The task is to find a crystal with a bulk modulus of 77 GPa, within 7 GPa, among 11 crystals that contain calcium. Calculations run one by one with HSE06 in the unnamed code. For each candidate, the volume per atom is already known from earlier calculations. The values are:

| candidate | structure | volume per atom (Å³) |
|---|---|---|
| CaGeO3 | cubic perovskite | 10.4 |
| CaYFe2O5 | P4/mmm | 12.1 |
| Sr4CaO5 | I4/m | 16.5 |
| Ba2SrCaLi4Bi4 | C2/m | 30.2 |
| Ca3GaO | Pm-3m | 22.1 |
| BaCaLi2Bi2 | P-3m1 | 29.3 |
| Ca2AlRuO6 | Fm-3m | 10.8 |
| Ca6SiGeO2 | P4/mmm | 20.9 |
| Ca2ScBiO6 | R-3 | 13.1 |
| CaAl2Te4 | P-42m | 36.9 |
| CaHgO2 | R-3m | 17.5 |

For crystals that contain calcium, earlier results link volume per atom and bulk modulus. A larger volume per atom mostly means a lower bulk modulus. The next candidate is chosen on that basis.

1. First: Ca3GaO. Result: 53 GPa.
2. Too low. So the next pick has a smaller volume per atom. CaHgO2, with 17.5 Å³, gives 73 GPa.

This is the crystal that was looked for. The search ends here.